Among 12 crystals that contain iron, we look for a net spin moment per atom of 1.615 μB. Anything within 0.080 μB will do. The net spin moment per atom comes from PBEsol calculations in VASP, done for one candidate after another. Keep in mind where the structures come from. They were relaxed earlier with PBE.

Earlier calculations give the density of states near the Fermi level of each candidate. They are listed below.

```
candidate     structure  DOS within 0.2 eV of the Fermi level (states/eV per atom)
Fe3Si             Fm-3m                                                       0.75
LiFeAs           P4/nmm                                                       0.61
FeGe        zinc blende                                                       1.88
TiFeAs            P-62m                                                       0.64
MnFe3Co2         P4/mmm                                                       0.89
FeNiPdPt           Pmmm                                                       0.89
MnFeCoPt           Amm2                                                       0.81
FeNiB2            I-4m2                                                       0.62
Fe3Co              Cmmm                                                       0.74
MnFe6Co          P4/mmm                                                       0.92
Ti4CrFe2Ir          R3m                                                       0.62
MnFeNi6           Fm-3m                                                       0.78
```

In earlier results for crystals that contain iron, density of states near the Fermi level and net spin moment per atom mostly rise together. So we pick candidates by their density of states near the Fermi level.

1. First up: Fe3Co. We get a net spin moment per atom of 2.308 μB.
2. Above the target, so the next candidate should have a lower density of states near the Fermi level. LiFeAs, at 0.61 states/eV per atom, gives 0.117 μB.
3. With the result below the target, the search moved to FeNiB2, whose density of states near the Fermi level is higher at 0.62 states/eV per atom, and obtained 0.254 μB.
4. Since the value is too low, a crystal with a higher density of states near the Fermi level is chosen next. This is TiFeAs, with 0.64 states/eV per atom, and it gives 0.409 μB.

So far, nothing fits. Our rule, applied to the results, narrows the density of states near the Fermi level to the range from 0.64 states/eV per atom to 0.74 states/eV per atom. We have no untried crystal in that range. The best we found was Fe3Co, at 2.308 μB.